Finding the biaxial strain in the (001) plane at which Li2AgSb (Cmcm) reaches a target band gap

To find the biaxial strain in the (001) plane that brings the band gap of Li2AgSb (Cmcm) to 0.487 eV (tolerance 0.002 eV), we ran a series of r2SCAN calculations in VASP 6.6.1. Only the settings 0, +0.8, +1.6 and +2.4 % are accessible in the present set of runs.

We started at +1.6 %, which gives 0.455 eV. The value falls short of the target, and with a single run the direction is unknown. At 0 %, a second calculation gives 0.492 eV. With the target bracketed by 0 % and +1.6 %, a run at the intermediate setting +0.8 % yields 0.486 eV. No further settings were tried, as this value falls within the tolerance. The search thus required three runs.